Using VASP with r2SCAN, we determined which strain along [100] under uniaxial stress brings the uniaxial stress of Cu2SnS3 (Cm) to 0.589 GPa, allowing a deviation of 0.100 GPa. Runs are available at -2, -1, +1 and +2 % and at no other settings.

The initial setting of -2 % results in -1.149 GPa. Because more stretching needs more tensile stress, a result that is too low points towards +1 %. The calculation at that setting gives 0.554 GPa. This meets the target within the tolerance, and the search is therefore complete.